Which of 12 hydrogen interstitials has a defect formation energy of 1.17 eV, to within 0.08 eV? To find out, the defect formation energy is calculated for one candidate at a time with PET-OMat-S in UPET. Here are the candidates alongside their maximum shift of a host atom, as found in earlier calculations.

```
candidate	crystal structure	defect	max. shift of a host atom (Å)
Ti3WCN	Imm2	H interstitial, cell of 31 atoms	0.020
Ga2InP3	I-4m2	H interstitial, cell of 31 atoms	0.585
ZrHfTi2O8	P2	H interstitial, cell of 37 atoms	0.402
Al2SbAs	R3m	H interstitial, cell of 29 atoms	0.557
LaAu2	Imma	H interstitial, cell of 25 atoms	0.050
Nb2C	CdI2 type	H interstitial, −1% biaxial strain in the (0001) plane, cell of 28 atoms	0.026
HfN	I4/mmm	H interstitial, −1% biaxial strain in the (001) plane, cell of 33 atoms	0.138
MgZnO2	Pmc2_1	H interstitial, cell of 33 atoms	0.701
Hf3Ge3N8	R3	H interstitial, cell of 29 atoms	0.128
MgZnSeS	P3m1	H interstitial, cell of 37 atoms	0.787
Cd4Hg2SeS5	P3m1	H interstitial, cell of 37 atoms	0.774
SiGe2C3	Cm	H interstitial, cell of 37 atoms	0.094
```

Among hydrogen interstitials, a larger maximum shift of a host atom has usually gone hand in hand with a higher defect formation energy. That pattern steers the search. The first candidate is the H interstitial in MgZnO2, with a defect formation energy of 1.51 eV. To bring the value down, the next choice has a smaller maximum shift of a host atom: the H interstitial in Al2SbAs, at 0.557 Å, giving 1.15 eV. This is the crystal being sought, so the search ends here.